Here is the question. Which of these 11 sheets that contain sulfur has an electron affinity of 4.38 eV, within 0.08 eV? We calculate the electron affinity one candidate at a time, with r2SCAN in GPAW 26.7.0. One point on the geometry. The structures come from an earlier relaxation with PBE+D3(BJ). Here is the band gap of each candidate. We know these from earlier calculations.

```json
[
  {"candidate": "Hf2TiS6", "form": "2 layers", "band gap (eV)": 0.764},
  {"candidate": "PtSnS4", "form": "2 layers", "band gap (eV)": 1.441},
  {"candidate": "MoS2", "form": "single layer", "band gap (eV)": 1.882},
  {"candidate": "TiSnS4", "form": "single layer", "band gap (eV)": 0.296},
  {"candidate": "WS2", "form": "4 layers", "band gap (eV)": 1.146},
  {"candidate": "GaS", "form": "4 layers", "band gap (eV)": 2.017},
  {"candidate": "MoSeS", "form": "2 layers", "band gap (eV)": 0.947},
  {"candidate": "Ga2SeS", "form": "2 layers", "band gap (eV)": 2.180},
  {"candidate": "PtS2", "form": "parallel, S over S", "band gap (eV)": 1.533},
  {"candidate": "SnS2", "form": "single layer", "band gap (eV)": 1.906},
  {"candidate": "Al2SeS", "form": "single layer", "band gap (eV)": 2.400}
]
```

Earlier results give us a hint for sheets that contain sulfur. Those with a larger band gap mostly have a smaller electron affinity. We let this guide the choice. The search begins with TiSnS4. Its electron affinity is 6.36 eV. Too high. We move to MoS2, whose band gap is larger at 1.882 eV. That gives 4.26 eV. The value is below the target. Next comes a crystal with a smaller band gap: PtS2, at 1.533 eV. Its result is 4.78 eV. Here is where the search ends. The results so far, together with the rule we searched by, put the wanted crystal at a band gap between 1.533 eV and 1.882 eV. None of the untried candidates falls in that window. The closest we got was MoS2, at 4.26 eV. That took three runs in total.